The density of crystals of space group P3m1 that contain sulfur and the search for a prescribed value

The aim is to identify, among 12 crystals of space group P3m1 that contain sulfur, one with a density of 4.55 g/cm³ within 0.10 g/cm³. The candidates are calculated one after the other with rev-vdW-DF2 in VASP 6.6.1.

The candidates are listed below together with their mean atomic mass, which is already known.

\begin{tabular}{lr}
\hline
candidate & mean atomic mass (u) \\
\hline
Hf4Te2SeS5 & 100.7 \\
Zr2SeS3 & 59.6 \\
VWSe2S2 & 76.1 \\
Fe3Cu3Se5S & 65.4 \\
Nb2Te2SeS & 92.0 \\
Hf2TeSe2S & 112.4 \\
TaW2SnS8 & 77.0 \\
MoSn2Se3S3 & 74.1 \\
ZrSn4Se2S8 & 65.4 \\
PtSn2SeS5 & 74.6 \\
PtWSe2S2 & 100.2 \\
Pt3SeS5 & 91.6 \\
\hline
\end{tabular}

The choice is guided by a trend seen in earlier results for crystals of space group P3m1 that contain sulfur: among them, a higher mean atomic mass mostly goes with a higher density.

The first candidate is PtSn2SeS5, for which a density of 5.67 g/cm³ is obtained. To lower the result, a crystal with a lower mean atomic mass is required, and Zr2SeS3, with 59.6 u, is selected. It gives 4.29 g/cm³. The value is too low. The next candidate is therefore ZrSn4Se2S8, whose mean atomic mass is higher, at 65.4 u, and for which 4.61 g/cm³ is obtained. This crystal is therefore the one that was sought, and the search ends.